## Looking through crystals with the fluorite structure for a given volume per atom

Which of these 8 crystals with the fluorite structure has a volume per atom of 14.638 Å³, within 0.200 Å³? I answered this with AM05 calculations in Quantum ESPRESSO, one candidate after another. The candidates and their mean atomic masses, which are already known:

```
candidate  mean atomic mass (u)
TiO2                       26.6
HfO2                       70.2
PtSn2                     144.2
YH2                        30.3
LaH2                       47.0
PrO2                       57.6
NiSi2                      38.3
ZrO2                       41.1
```

I rely on a trend seen in earlier results for crystals with the fluorite structure: those with a higher mean atomic mass mostly have a larger volume per atom.

I start with TiO2, which gives 9.077 Å³. Too low, so I move to a higher mean atomic mass and pick PrO2 (57.6 u). The result is 15.115 Å³. Going by a straight line through the last two results, the target lies near a mean atomic mass of 55.2 u. The closest remaining candidate is LaH2, at 47.0 u, which gives 14.714 Å³. That matches the target of 14.638 Å³, so the search ends here after three runs.